## Finding the strain along [001] under uniaxial stress that gave Ir (fcc) a set density

Calculations with r2SCAN in the unnamed code were used to find the strain along [001] under uniaxial stress that brought the density of Ir (fcc) to 22.198 g/cm³, within 0.020 g/cm³. Only the settings 0, +1.2, +2.4 and +3.6 % were available for runs.

First run at 0 %: 22.457 g/cm³. The value so far was too high. Since stretching a crystal usually lowers its density, the next run used +2.4 %, on the side this pointed to, and gave 22.207 g/cm³. This result was close enough to the target of 22.198 g/cm³, within the tolerance, and the search was finished.